# Zn5Te3Se2 (I-4m2): finding the right strain along [001] under uniaxial stress for a target density

We want the density of Zn5Te3Se2 (I-4m2) at 5.36 g/cm³, within 0.01 g/cm³, and need the strain along [001] under uniaxial stress that gets us there. Method: PBE, program: VASP 6.6.1. The available settings are limited to -3, -1.5, 0, +1.5 and +3 %, and the answer must be sought among these.

First run at 0 %: 5.32 g/cm³. The value so far is too low. Since stretching a crystal usually lowers its density, the next run uses -1.5 %, which gives 5.34 g/cm³. The linear estimate says about -3.0 %. We ran the nearest available setting, -3 %, and got 5.37 g/cm³. Close enough to 5.36 g/cm³, so we're done.